**On the strain along [100] under uniaxial stress required for a target minimum direct gap in WMoO6 (P4/n)**

At which strain along [100] under uniaxial stress the minimum direct gap of WMoO6 (P4/n) reaches 0.61 eV, within 0.02 eV, is determined below by a series of PBE calculations in GPAW 26.7.0. The available runs are restricted to the settings -2.25, -1.5, -0.75 and 0 %.

At -1.5 %, the first run yields 0.73 eV. The result lies above the target. To establish the direction, a second calculation is carried out at -2.25 %, which yields 0.83 eV. The last two results, joined by a straight line, reach the target at roughly -0.60 %. At -0.75 %, the nearest available setting, the result is 0.62 eV. With this result the target of 0.61 eV is met within the tolerance, and the search ends.

The runs described above are listed below in the order in which they were performed.

| strain (%) | minimum direct gap (eV) |
|---|---|
| -1.5 | 0.73 |
| -2.25 | 0.83 |
| -0.75 | 0.62 |